Calculations in Quantum ESPRESSO with rev-vdW-DF2 are used here. They should find the pressure at which ZnSnO2 (P4mm) reaches a minimum direct gap of 1.67 eV, within 0.03 eV. Each run must use one of the listed settings. These are 0, 2, 4 and 6 GPa.

First try: 0 GPa. This gives 1.93 eV. Because the first run sat at the end of the range and came out too high, only one side can be searched. 2 GPa is tried next. It yields 1.66 eV. Close enough. The target of 1.67 eV is reached, and the search ends after two runs.